To find the biaxial strain in the (001) plane at which Ge2N2O (Cmc2_1) has a mean nearest-neighbour distance of 1.816 Å (within 0.001 Å), I did a series of PBE runs with CP2K. Bear in mind that the only settings available for runs are -1.6, -0.8, 0, +0.8 and +1.6 %.

At −1.6 %, the starting point, the result was 1.807 Å.
So far the value had come out too low. As stretching a crystal usually moves its atoms apart, the sensible next step was 0 %, and that run gave 1.810 Å.
The change was in the right direction, only too small. The next run, further on at +0.8 %, gave 1.813 Å.
Going by a straight line through the two most recent runs, the target should lie near +1.60 %. I used the nearest available setting, +1.6 %, which gave 1.816 Å.
That falls within the tolerance, so no further runs were needed.